### Finding a crystal with a chosen band gap among crystals of space group Cm

Which of these 11 crystals of space group Cm has a band gap of 1.8 eV, within 0.1 eV? We calculate the band gap with r2SCAN in VASP, one candidate at a time. The structures used here had already been relaxed with another method, PBEsol. The mean atomic mass of all candidates is known beforehand and is given in the table.

| candidate | mean atomic mass (u) |
|---|---|
| MgZn3O4 | 35.56 |
| Al3Ga2AsP4 | 41.92 |
| Bi2Sb2Te3S3 | 114.05 |
| Si2Ge3Sn3 | 78.77 |
| AlInBN3 | 32.44 |
| ScAl2InN4 | 33.72 |
| Li4SiGeO6 | 18.71 |
| Ge3Sn5 | 101.43 |
| Si3SnC4 | 31.38 |
| Co2Pt5RuSi8 | 88.69 |
| Sn3TeSe4S | 92.41 |

Earlier results for crystals of space group Cm show that those with a higher mean atomic mass mostly have a smaller band gap. We use this to guide the choice.

Our first calculation is for Co2Pt5RuSi8, with a result of 0.0 eV. Since we are below the target, we move to a lower mean atomic mass. The candidate is Al3Ga2AsP4 (41.92 u), and it gives 1.8 eV. This crystal is the one we were looking for, since its result lies within the tolerance of the target.